Using LAMMPS with EAM, we search for the thickness of a film with (010) faces at which the surface energy of NiCu3 (C2/m) equals 2.464 J/m² to within 0.005 J/m². We are restricted here to a fixed set of settings, namely 3.8, 5, 6.3 and 7.5 Å.

At 3.8 Å, the first calculation yields 2.531 J/m².

Too high at the first, end-of-range setting. That leaves settings on one side only. The next, 5 Å, gives 2.463 J/m². So 5 Å is the answer, with a value of 2.463 J/m². We needed two runs to reach it.